One candidate at a time, MS2 calculations in VASP give the elastic constant C44 of 10 crystals with the rock-salt structure until one reaches 117 GPa, within 7 GPa.

Known from earlier calculations, the mean nearest-neighbour distance values of the candidates are as follows.

| candidate | mean nearest-neighbour distance (Å) |
|---|---|
| SnSb | 3.036 |
| TaN | 2.193 |
| PbSe | 3.068 |
| InN | 2.320 |
| InSb | 3.010 |
| HfC | 2.306 |
| PbS | 2.964 |
| TaC | 2.224 |
| TiN | 2.117 |
| GaN | 2.103 |

Earlier results for crystals with the rock-salt structure show that a larger mean nearest-neighbour distance mostly goes with a lower elastic constant C44. This guides the choice.

To begin, PbSe was calculated. It gives 18 GPa. To bring the value up, the next candidate has a smaller mean nearest-neighbour distance: InN (2.320 Å). It returns 116 GPa. That matches 117 GPa within the tolerance, so this is the crystal.